Aim: find the biaxial strain in the (001) plane at which AlGa5As6 (Cm) has a mean nearest-neighbour distance of 2.456 Å, within 0.001 Å. Calculations with GFN1-xTB in tblite. Runs can be set up at -1.5, -0.75, 0, +0.75 and +1.5 %. Intermediate settings are not possible.

Starting at 0 %, the result is 2.466 Å. With the value too high, -0.75 % is taken next, since stretching a crystal usually moves its atoms apart. Obtained: 2.456 Å. That meets the target 2.456 Å within tolerance. Search stopped after two runs.